**Finding a target band gap among crystals of space group P-4m2**

The task: find, among 11 crystals of space group P-4m2, a crystal whose band gap is 1.7 eV, within 0.1 eV. Each candidate gets its own PBE calculation in FLEUR MaX-R8.1. The calculations start from crystal structures that r2SCAN has already relaxed.

For each candidate, the table gives the known mean atomic mass.

| candidate | mean atomic mass (u) |
|---|---|
| YNbO4 | 40.97 |
| Ge3C | 57.48 |
| ZrNbO4 | 41.35 |
| ReW7 | 184.14 |
| Al2SbAs | 62.66 |
| GaAlN2 | 31.18 |
| ScNbO4 | 33.64 |
| LaNbO4 | 49.30 |
| GaAlP2 | 39.66 |
| YTaGa3Ag3 | 100.33 |
| NbAlO4 | 30.65 |

Earlier results on crystals of space group P-4m2 point to a trend: where the mean atomic mass is higher, the band gap is mostly smaller. This trend guides the choice.

Our first choice, Ge3C, yields 0.0 eV. Too low. A lower mean atomic mass should help, so we try NbAlO4 (30.65 u) and get 2.2 eV. A straight line through the last two results puts the target at a mean atomic mass of about 36.75 u. Of the candidates left, GaAlP2 comes nearest (39.66 u), and it gives 1.6 eV. This is the crystal we are looking for, so the search stops here.